AlRu (CsCl type): vary biaxial strain in the (111) plane until the Fermi velocity is 5.57 ×10⁵ m/s (tolerance 0.01 ×10⁵ m/s). Calculated with PBEsol using the unnamed code. Runs are available only at -1, 0, +1 and +2 %.

First run at 0 % gives 5.67 ×10⁵ m/s. To see which way to go from a value that is too high, run at -1 %. It gives 5.74 ×10⁵ m/s. From a linear fit to the last two runs, target near +1.4 %. Closest setting +1 % gives 5.57 ×10⁵ m/s. That meets the tolerance. No further runs needed.